## Adjusting shear strain between [0001] and [11-20] to reach a target mean nearest-neighbour distance in Al4AsP3 (R3m)

A series of GFN1-xTB calculations in tblite 0.8.0 was undertaken to establish the shear strain between [0001] and [11-20] at which the mean nearest-neighbour distance of Al4AsP3 (R3m) lies within 0.001 Å of 2.388 Å. Only the settings 0, +1.5, +3 and +4.5 % are open to calculation in the present work.

The initial run was made at 0 % and produced 2.393 Å.

The first run used the setting at one end of the range, and its value came out too high. That leaves only the settings on one side, so +3 % is tried next. It gives 2.388 Å.

This lies within the tolerance of the target, and the search is concluded after two runs.